The question now is at which biaxial strain in the (0001) plane the birefringence of AlP (wurtzite) reaches 0.083, to within 0.001. I answer it with LDA calculations in VASP 6.6.1. For this question I work with the settings -2.25, -1.5, -0.75 and 0 % only, because those are the ones at which a run can be done.

At −0.75 % I obtain 0.074. The value is too low. With only one run I cannot yet tell in which direction to move, so I make a second run at 0 %, which gives 0.064. A linear estimate based on the last two runs points to about −1.43 %. At −1.5 %, the nearest available setting, the result is 0.083. This is near enough to 0.083, and the search is finished.